It was to be determined which of 10 crystals of space group Cm has a shear modulus of 48.10 GPa within 3.00 GPa. Candidates were calculated one after the other using MACE at the MACE-MPA-0 level. The table below gives the volume per atom of each candidate, as obtained in earlier calculations.

```
candidate      volume per atom (Å³)
Si5GeSn2C2                    18.79
Al4Rh3                        15.05
Y2Al3GaN6                     13.11
AlGa3InSbAs4                  26.01
Mg5ZnAl3GaO12                 11.04
Ru8Si7Ge                      13.98
Si4GeSn2PbO16                 10.13
Fe3Co2Ni2                     11.49
AlGa3In2As3P3                 24.04
LuY3Si6N8O6                   11.88
```

In earlier results for crystals of space group Cm, candidates with a larger volume per atom mostly showed a lower shear modulus. The search is directed accordingly.

For AlGa3InSbAs4, calculated first, the result was 26.82 GPa. The value falls short of the target. Accordingly, AlGa3In2As3P3, whose volume per atom is smaller at 24.04 Å³, was calculated next and yielded 33.07 GPa. A linear estimate from the last two results indicated a volume per atom of about 19.30 Å³. The nearest remaining candidate, Si5GeSn2C2 (18.79 Å³), yielded 37.77 GPa. A result below the target was obtained, so Al4Rh3 was selected, having a smaller volume per atom of 15.05 Å³. The calculation gave 48.94 GPa. This crystal meets the tolerance and is recorded as the result of the search, which required four runs.